### Matching a target bulk modulus among crystals that contain titanium

Among 13 crystals that contain titanium, which one reaches a bulk modulus of 65 GPa, within 6 GPa? Calculations with SevenNet-l3i5+D3(BJ) in SevenNet go through them one at a time.

Each candidate's formation energy is available from earlier work, summarised here:

```
candidate       structure  formation energy (eV/atom)
HfTi2Pb3O9             Cm                       −2.45
Ca2TiSiO6          P4/mmm                       −3.05
Hf3TiSe8               P1                       −1.14
ZrTiZn2O6              R3                       −2.46
Mg3Ti2ZnSi2O12         P1                       −2.74
HfTiI8                 P2                       −1.14
Ti2N2O             Cmc2_1                       −1.81
ZrHfTiSnO8             P2                       −2.89
NaTi2BiO6            P4mm                       −2.48
TiZn2PbO6              R3                       −1.73
BaSrHfTiO6           Pmm2                       −3.33
TiSiS4              P-4m2                       −0.88
Y4HfTi3O14           R-3m                       −3.45
```

Earlier results for crystals that contain titanium show that those with a higher formation energy mostly have a lower bulk modulus, which helps guide the choice.

1. First up is HfTi2Pb3O9, which gives 104 GPa.
2. The result is above the target. Moving to a higher formation energy, we try Ti2N2O (−1.81 eV/atom), which gives 67 GPa.

That matches 65 GPa closely enough, so this crystal is the one.